This section concerns the share of As replaced by Sb needed for the formation energy of As4P3I3 (single layer) to reach 0.0067 eV/atom, within a tolerance of 0.0020 eV/atom. I ran PBE calculations in VASP at successive settings. Calculations can be carried out only at the following settings: 0, 25, 50, 75 and 100 %.

I began at 100 % and obtained −0.0649 eV/atom. My first run, at an end of the range of settings, fell short of the target. With every remaining setting on one side of it, I continued with 50 % and obtained −0.0376 eV/atom. The last step moved in the right direction but not far enough, so I went on to 25 %, which gave 0.0057 eV/atom. The result agrees with the target within the tolerance, and the search was complete after three runs.

Below, each of the runs described above appears in the order in which I performed it.

| share replaced (%) | formation energy (eV/atom) |
|---|---|
| 100 | −0.0649 |
| 50 | −0.0376 |
| 25 | 0.0057 |